We sought the strain along [100] under uniaxial stress at which the volume per atom of Ba2TiPbO6 (Pmm2) reaches 14.201 Å³ within 0.005 Å³, using PBEsol calculations in VASP 6.6.1. Calculations are available only at the following settings: -3.6, -2.4, -1.2 and 0 %.

We began at 0 %, which yields 14.269 Å³. It is known that stretching a crystal usually gives it more volume. As the value so far was too high, the search moved to -2.4 %, where the result was 14.170 Å³. The straight line through the last two points meets the target at roughly -1.6 %. We therefore ran -1.2 %, the nearest available setting, and obtained 14.200 Å³. This agrees with the target of 14.201 Å³ within the tolerance, and the search ends after three runs.

The calculations described above are listed in the following table in the order in which they were performed.

| strain (%) | volume per atom (Å³) |
|---|---|
| 0 | 14.269 |
| -2.4 | 14.170 |
| -1.2 | 14.200 |